The question was at which share of Zn replaced by Cd the Poisson's ratio of ZnSe (zinc blende) would come to 0.309, with a tolerance of 0.003. Calculations with PBEsol in VASP were used to answer it. Runs could be carried out only at 0, 25, 50, 75 and 100 %.

We started at 100 %, which gave 0.365.

The opening run sat at one end of the range of settings, and its result was too high. That left settings on one side only, and the run at 75 % that followed gave 0.353.

That moved toward the target without reaching it, and we continued to 25 %, which gave 0.327.

Going further in the same direction, we ran the calculation at 0 % and obtained 0.307.

This was within the tolerance, and the search ended there.

An interpolation between the runs gave about 2.5 % as the setting for exactly 0.309.